Problem: find the strain along a shortest lattice vector under uniaxial stress for which the minimum direct gap of AlSe (single layer) is 2.738 eV, within 0.010 eV. Method: calculations with PBEsol+D3(BJ), carried out in VASP 6.6.1. Runs are possible at -0.75, 0, +0.75 and +1.5 % and at no other setting.

A first run is made at 0 %, and it gives 2.659 eV. Too low so far. To learn which way the value moves, we make a second run at −0.75 %, which gives 2.738 eV. This meets the target of 2.738 eV within the tolerance, and the search ends.